The task: find one of 8 crystals of space group P3m1 whose elastic constant C33 is 73.3 GPa, within 10.0 GPa. We calculate candidates one by one with PW91 in SIESTA.

Earlier calculations give the formation energy of each candidate. The table lists them.

| candidate | formation energy (eV/atom) |
|---|---|
| SiSn | 0.13 |
| Si2SnC3 | 0.27 |
| Cd3TeSeS | −0.55 |
| Cd2SeS | −0.66 |
| MgSnN2 | −0.38 |
| MgGeN2 | −0.50 |
| Mg3TeSeS | −1.20 |
| Si2PbC3 | 0.58 |

Earlier data on crystals of space group P3m1 show a trend. Those with a higher formation energy mostly also have a higher elastic constant C33. We let this trend guide the search.

The first candidate is Si2PbC3. Its elastic constant C33 comes out as 363.1 GPa. We need a lower value, so we move to a lower formation energy. Cd2SeS has −0.66 eV/atom and gives 85.6 GPa. Above the target. Next comes Mg3TeSeS, with a lower formation energy of −1.20 eV/atom. It gives 72.1 GPa. This crystal meets the target. No further calculation is needed.